**Screening crystals that contain germanium by band gap**

Which of 11 crystals that contain germanium has a band gap of 4.344 eV, within 0.200 eV? I calculate the band gap with G0W0@PBE in VASP, one candidate at a time. I used structures that had been relaxed beforehand with r2SCAN. For all candidates, the mean atomic mass is known in advance:

```
candidate	mean atomic mass (u)
Zr3GeO8 (Amm2)	40
Ca2Ge (antifluorite)	51
Hf2SiGeO8 (C2/m)	49
SiGe3O8 (C2/m)	31
Si3Ge (P3m1)	39
Si3GeO8 (C2/m)	24
Si4Ge5Sn (I-4)	59
KGeI3 (R3m)	98
GeC (P6_3mc)	42
Si7Ge (I-42m)	34
SiGeO4 (I4_1md)	27
```

My choice was guided by earlier results for crystals that contain germanium. In these, a higher mean atomic mass mostly comes with a smaller band gap. I start with SiGeO4, whose band gap comes out at 5.687 eV. The result is too high. I move to a higher mean atomic mass and try Zr3GeO8 (40 u), which gives 4.268 eV. So this crystal is the one I was looking for, found after two runs.